# Finding the strain along [11-20] under uniaxial stress that gives SnPb6S7 (R-3) a chosen minimum direct gap

At which strain along [11-20] under uniaxial stress does the minimum direct gap of SnPb6S7 (R-3) reach 0.53 eV, within 0.01 eV? Calculations with HSE06 in VASP 6.6.1 answer this. All calculations start from structures relaxed with PBEsol. The available settings are limited to -3, -2, -1 and 0 %.

The first run is at 0 % and gives 0.56 eV.

The first run used a setting at one end of the range. Its value was too high. Only settings on one side remain. The next run uses −2 %. It gives 0.50 eV.

A linear estimate from the last two runs puts the target at about −1.0 %. The closest setting on offer is −1 %. It gives 0.53 eV.

The target is met at −1 %, with 0.53 eV. That took three runs.

The runs, in the order in which they were made, are as follows.

| strain (%) | minimum direct gap (eV) |
|---|---|
| 0 | 0.56 |
| −2 | 0.50 |
| −1 | 0.53 |